At which strain along [111] under uniaxial stress does the transverse strain of Si4GeC3 (P-43m) come to 0.36 %, give or take 0.03 %? We answer this with PBE runs in GPAW 26.7.0. The available settings are limited to -2, -1, +1 and +2 %, and the answer must be sought among these.

Run 1 at +2 % gives -0.32 %. With the value too low and knowing that a crystal that is stretched in one direction usually shrinks across it, we step over to -1 %. That run gives 0.19 %. Going by a linear estimate, about -2.0 %. The nearest setting is -2 %, giving 0.37 %. This falls within the tolerance of the target, and the search ends after three runs.